Among 14 crystals that contain manganese, which has a maximum lasting d-shell moment of 2.7 μB, within 0.1 μB? To find out, we calculated the maximum lasting d-shell moment of one candidate at a time with PBEsol+DMFT in w2dynamics. All structures were taken from an earlier relaxation with PBEsol. The DMFT results are for the paramagnetic state at 600 K.

The following table lists the maximum instantaneous d-shell moment of each candidate, taken from earlier calculations.

```
candidate,max. instantaneous moment of a d shell (μB)
Mn2SiGe (P2_1),2.067
MnAlCo2 (Heusler),3.422
Mn3Pt (P-4m2),3.278
Mn3ZnGe2 (P6/mmm),2.522
MnPbAsF (P4/nmm),4.408
Mn3Ge2Pb (P6/mmm),2.615
MnNiF6 (R-3),3.080
Mn5CoSn6 (Immm),2.855
Mn4GaCo2Si (P-4m2),3.068
Mn3N (P-6m2),2.116
MnAlGe (P4/nmm),2.487
MnIn2AgS4 (I-42m),4.158
RbMnBi (P4/nmm),4.006
MnInPd2 (Heusler),4.054
```

Earlier results for crystals that contain manganese show that those with a larger maximum instantaneous d-shell moment mostly have a larger maximum lasting d-shell moment. We use this to guide the choice of candidates.

Starting with Mn2SiGe, we obtain a maximum lasting d-shell moment of 0.9 μB.

Too low a value calls for a larger maximum instantaneous d-shell moment. The next candidate is Mn3Pt, at 3.278 μB, and it gives 2.9 μB.

Fitting a straight line to the last two results gives a maximum instantaneous d-shell moment of about 3.157 μB for the target. The next candidate is MnNiF6 (3.080 μB), the nearest one remaining, which gives 3.0 μB.

The rule of thumb fails for MnNiF6, whose result lies further from the target. The maximum instantaneous d-shell moment alone does not determine the outcome, so we proceed with further candidates. Since the result is too high, we moved to a smaller maximum instantaneous d-shell moment and calculated Mn5CoSn6 (2.855 μB), obtaining 2.4 μB.

From the last two results, a straight line suggests a maximum instantaneous d-shell moment of about 2.968 μB. The nearest candidate still available is Mn4GaCo2Si, with 3.068 μB, and its result is 2.7 μB.

That matches the target of 2.7 μB, so this is the crystal sought, found after five runs.